To find the biaxial strain in the (100) plane at which Al4Ni4CuIr (Cm) has an in-plane stress of 5.75 GPa (within 0.80 GPa), I ran a series of PET-OMat-S calculations with UPET. We can run the calculation at -3, -1.5, +1.5 and +3 % and at no other setting.

Starting at -3 %, the calculation yields -9.88 GPa. At this point the result is too low. We know that more stretching needs more tensile stress, so the search moves to +1.5 %, and that run gives 3.56 GPa. Continuing in the same direction to +3 %, since the previous step did not go far enough, gives 5.95 GPa. This is close enough to the target of 5.75 GPa, and the search ends after three runs. Interpolated from the runs, exactly 5.75 GPa corresponds to around +2.87 %.

To keep track of everything, I have put all the runs in one table, in the order they were done.

```
strain (%)	in-plane stress (GPa)
-3	-9.88
1.5	3.56
3	5.95
```